### Crystals that contain oxygen screened by mean nearest-neighbour distance

Starting from 14 crystals that contain oxygen, candidates were calculated one by one with PBE+U in Quantum ESPRESSO to find one with a mean nearest-neighbour distance of 1.89 Å, within 0.01 Å.

The mean atomic mass of every candidate was already known and is listed below.

```
candidate  structure  mean atomic mass (u)
Ti2AgSbO6         R3                 42.14
TiC2O6          C222                 18.65
Hf2TiGeO8         P2                 50.46
Sc2TiSiO7         Cm                 25.26
Li2TiGeO5     P4/nmm                 23.82
Sr2HfTiO6      Fm-3m                 49.76
Ba2TiSnO6       Amm2                 53.72
BaTiO3          P4mm                 46.64
Ti2N2O        Cmc2_1                 27.95
KLaHfTiO6      F-43m                 50.04
BaCaTiO4        I4mm                 41.32
YInCu2O4        C2/m                 49.35
Sc2Ti2O7        C2/m                 27.06
HfTiPb2O6       Imm2                 73.68
```

Candidates were chosen using a trend seen in earlier results for crystals that contain oxygen, where a higher mean atomic mass mostly came with a larger mean nearest-neighbour distance.

First, HfTiPb2O6 was calculated, giving 2.06 Å.

Being too high, this pointed to a crystal with a lower mean atomic mass. The choice was Ba2TiSnO6, with 53.72 u, and it gave 2.16 Å.

Against expectation from the mean atomic mass, the result for Ba2TiSnO6 moved away from the target. The search continued with other candidates. To bring the value down, a lower mean atomic mass was needed. Sc2Ti2O7, with a mean atomic mass of 27.06 u, came next and gave 1.89 Å.

The search ended here, since this crystal was the one being looked for.